### Locating the wanted density of states near the Fermi level among films that contain thorium

The search covers 14 films that contain thorium and looks for a density of states near the Fermi level of 0.438 states/eV per atom within 0.030 states/eV per atom. Each candidate is calculated in turn with r2SCAN in the unnamed code.

The mean nearest-neighbour distance of every candidate is known from earlier calculations and is listed below.

| candidate | crystal structure | film | mean nearest-neighbour distance (Å) |
|---|---|---|---|
| Th2Al(101) | I4/mcm | 9.0 Å | 3.06 |
| Th2Sn3Pb3(111) | – | 11 Å, Sn at the surface | 3.23 |
| ThNi2P2(100) | P4/nmm | 8.1 Å | 2.37 |
| Th3HfNi4(100) | – | 14 Å, Hf at the surface | 2.69 |
| Th4CuAg(101) | – | 9 Å, Ag at the surface | 2.96 |
| ThGaSi(100) | I-4m2 | 6.2 Å | 2.65 |
| ThGa4Co(110) | Cmcm | 8.0 Å | 2.52 |
| Th3ZrSi2Ge2(010) | – | 12 Å, Zr at the surface | 2.80 |
| ThRu2B2(001) | Fddd | 7.5 Å | 2.19 |
| ThCu2(11-20) | P6/mmm | 10.8 Å | 2.66 |
| ThRh2(10-10) | P6_3/mmc | 8.1 Å | 2.65 |
| Th4CuAu(101) | – | 9 Å, Au at the surface | 2.97 |
| ThCu2Si2(100) | P4/nmm | 8.2 Å | 2.50 |
| Th2Ag(101) | I4/mcm | 11.3 Å | 3.09 |

Within films that contain thorium, candidates with a larger mean nearest-neighbour distance have mostly shown a higher density of states near the Fermi level in earlier results, which directs the selection. Run 1: ThGaSi(100), giving 0.519 states/eV per atom. Since the value is too high, the next candidate is ThGa4Co(110), whose mean nearest-neighbour distance is smaller (2.52 Å). Result: 0.573 states/eV per atom. Against the rule of thumb, ThGa4Co(110) moved the result away from the target. Mean nearest-neighbour distance alone does not decide, and the search goes on. Next, with a smaller mean nearest-neighbour distance: ThNi2P2(100) (2.37 Å), giving 0.444 states/eV per atom. This crystal is the one sought, and the search ends.